Which of 12 crystals that contain copper has a bulk modulus of 105 GPa, within 4 GPa? To answer this, the bulk modulus is calculated for one candidate at a time with SevenNet-l3i5 in SevenNet. Each candidate's volume per atom, from earlier calculations, appears in the table below.

```
candidate,structure,volume per atom (Å³)
YCu2SiGe,I4mm,16.406
Hf2CuPt,P4/mmm,17.773
InCuAu2,P3m1,18.054
Al3CuPt,P-3m1,15.743
Al3NiCu,P3m1,14.348
Sr3Cu2PbO6,P-1,15.027
NiCuIrRu,P4mm,12.965
AlGaCu2O4,C2/m,10.774
CuAgSn2,Pmma,21.626
CdCu2GeTe4,Ama2,29.460
MnCu3O4,Fmmm,11.621
MnAlCoCu,P4mm,12.223
```

Guided by earlier results for crystals that contain copper, in which a larger volume per atom mostly came with a lower bulk modulus, the search picks its candidates accordingly. For the first candidate, InCuAu2, the bulk modulus comes out as 91 GPa. The value is below the target. Moving to a smaller volume per atom, the search turns to YCu2SiGe (16.406 Å³), which gives 106 GPa. Since its value falls within the tolerance, this crystal is the one sought.